Sought among 13 crystals of space group P6_3/mmc that contain silver: a volume per atom of 16.37 Å³, within 0.70 Å³. Candidates are calculated one at a time with PET-OMat-S in UPET 0.3.1. Each candidate with its mean atomic mass, known beforehand:

| candidate | mean atomic mass (u) |
|---|---|
| AlAgO2 | 41.71 |
| BaAgAs | 106.71 |
| SrAgAs | 90.14 |
| Ba3AgN | 106.77 |
| Ag | 107.87 |
| NiAgO2 | 49.64 |
| TiAlAg | 60.91 |
| Zr2AgC | 75.58 |
| CaAgAs | 74.29 |
| Ag3As | 99.63 |
| EuAgAs | 111.58 |
| InAg2 | 110.19 |
| MgAg2 | 80.02 |

In earlier results for crystals of space group P6_3/mmc that contain silver, mean atomic masses and volumes per atom mostly rise together: a higher mean atomic mass usually means a larger volume per atom. This guides the choice. Starting with AlAgO2: volume per atom 11.36 Å³. Below the target, so a higher mean atomic mass is tried next. TiAlAg, at 60.91 u, gives 16.76 Å³. Match found after two runs: this crystal meets 16.37 Å³ within tolerance.